At which thickness of a film with (010) faces does the ionisation energy of Ga4SbAs3 (Cm) come to 5.031 eV, within 0.020 eV? This is determined below with PBEsol in Quantum ESPRESSO. The settings considered here are restricted to 4.1, 6.1, 8.2 and 10.2 Å.

The first run, at 4.1 Å, yields 5.370 eV.

Since the result at the outermost setting already exceeded the target, only settings on one side were left. The calculation was then repeated with 8.2 Å, which gave 5.045 eV.

This lies within the tolerance, and the search was concluded after two runs.